**A target shear modulus among crystals that contain sodium**

Which of 9 crystals that contain sodium has a shear modulus of 6.2 GPa? A deviation of up to 1.0 GPa is accepted. The shear modulus is computed with PBEsol in VASP, for one crystal after another.

The table below gives the known mean nearest-neighbour distance of each candidate. The values are taken from earlier calculations.

```
candidate,structure,mean nearest-neighbour distance (Å)
NaLi2F3,P2/m,2.088
NaInS2,R-3m,2.694
NaTi2BiO6,P4mm,1.959
NaLiAsPN4,I-4,1.821
Na3Li,Fm-3m,3.472
NaMg2AlSe4,I-42m,2.492
CsNa3I4,Pm-3m,3.451
Na4Mg3ZnAs4,I-42m,2.753
NaCuS,P4/nmm,2.552
```

For crystals that contain sodium, earlier results show a trend. Where the mean nearest-neighbour distance is larger, the shear modulus is mostly lower. The choice of candidates follows this trend. The first candidate is NaMg2AlSe4. Its shear modulus comes out as 11.4 GPa. The value is too high. NaInS2 is calculated next, because its mean nearest-neighbour distance of 2.694 Å is larger. The result is 31.0 GPa. NaInS2 breaks the expected tendency. Its result is further from the target than before. The mean nearest-neighbour distance is therefore not the only factor. Since the value is too high, the next crystal needs a larger mean nearest-neighbour distance. Na3Li has a mean nearest-neighbour distance of 3.472 Å. Its calculated value is 3.0 GPa. A linear estimate from the last two results points to a mean nearest-neighbour distance of about 3.383 Å. The closest remaining candidate is CsNa3I4, with 3.451 Å. Its result is 6.2 GPa. Its result matches the target of 6.2 GPa within the tolerance. This crystal is the one sought.